### Matching a wanted shear modulus among crystals of space group P1

Here the aim is to find, among 11 crystals of space group P1, one with a shear modulus of 283 GPa, within 4 GPa. The calculations use PET-OMAD-S in UPET and cover one candidate at a time. Below, the volume per atom of each candidate is given. All values stem from earlier calculations.

| candidate | volume per atom (Å³) |
|---|---|
| Cu3AgGe2S6 | 18.784 |
| YSc2AlN4 | 11.381 |
| Al2GaIn3P6 | 22.713 |
| Cd2SiGeAs3P | 23.591 |
| Cd4Si2GeSnN8 | 12.976 |
| InAgTeSe | 23.919 |
| ZnCd3HgTe5 | 32.962 |
| B3P2C6N | 7.423 |
| Mg4ZrSi2SnN8 | 12.164 |
| GaAg2BSeS3 | 18.928 |
| YAlGaN3 | 12.724 |

The choice is guided by earlier results. For crystals of space group P1, those with a larger volume per atom mostly show a lower shear modulus.

Mg4ZrSi2SnN8 is the first candidate. Its shear modulus is 70 GPa. This falls short of the target. The next crystal, B3P2C6N, has a smaller volume per atom of 7.423 Å³. Its result is 281 GPa. So this crystal meets the target of 283 GPa. The search stops.